For Sn (I4_1/amd), the task is to find the share of Sn replaced by Ge at which the lattice parameter c comes to 3.045 Å, give or take 0.010 Å. The runs were done with MACE-MPA-0 in MACE 0.3.16. One thing to be aware of is that the setting cannot be varied freely. Runs are possible at 0, 25, 50 and 75 % and at no other values.

Starting at 0 %, the value is 3.205 Å.

Starting at an extreme setting has a useful consequence here: the value was too high, so every remaining candidate lies on the same side. The next run used 50 % and returned 3.051 Å. This result is within the tolerance, which ends the search.